Ni3Sn2Bi2 (Cm): the lattice parameter c as a function of the pressure

At which pressure does the lattice parameter c of Ni3Sn2Bi2 (Cm) reach 5.28 Å, within 0.01 Å? Calculations with PBEsol in VASP 6.6.1 are used to find out. Calculations are available only at 0, 3, 6 and 9 GPa.

The search begins at 3 GPa, which gives 5.33 Å. The value so far is too high. Since pressure usually shortens the lattice parameters, the next setting is 6 GPa. It gives 5.28 Å. The search ends here, after two runs. The result is within the tolerance.